The transverse strain of Mo2C (Pbcn) was calculated with GPAW 26.7.0 at the PBE level for several values of the strain along [100] under uniaxial stress, until a value of 0.963 % was reached within 0.100 %. No runs are possible at settings other than -3, -1.5, +1.5 and +3 %.

The first calculation, performed at +1.5 %, yielded -0.497 %. The value obtained so far was too low. Since a crystal that is stretched in one direction usually shrinks across it, the search moved to -3 %, which gave 1.030 %. The deviation from the target of 0.963 % is smaller than the tolerance, and the search was stopped at this point. Interpolation between the runs places a value of exactly 0.963 % at about -2.80 %.